I wanted one of 10 crystals of space group Cm with a formation energy of −0.390 eV/atom, within 0.050 eV/atom. The candidates were calculated one by one with SevenNet-l3i5+D3(BJ) in SevenNet 0.13.0.

Earlier calculations give the following volume per atom for the candidates:

\begin{tabular}{lr}
\hline
candidate & volume per atom (Å³) \\
\hline
In4SbAs3 & 29.91 \\
Ti2SnPb3O9 & 13.07 \\
Zn3CdHg2S6 & 22.48 \\
Ga6SeS5 & 22.05 \\
Sn3Se4S2 & 25.05 \\
Zn3CdHg2Te6 & 31.56 \\
Bi5SbTe9 & 33.20 \\
MgSn5O6 & 17.49 \\
WMo2Se3S3 & 18.22 \\
Zn3CdHg2Se6 & 25.92 \\
\hline
\end{tabular}

For crystals of space group Cm, earlier results suggest that those with a larger volume per atom mostly have a higher formation energy too. That helps narrow down which candidate to try.

The first calculation is for Zn3CdHg2S6. It gives −0.595 eV/atom. Since the result is below the target, I picked a crystal with a larger volume per atom, Sn3Se4S2 with 25.05 Å³, and got −0.422 eV/atom. This one meets the target of −0.390 eV/atom, so the search ends here after two runs.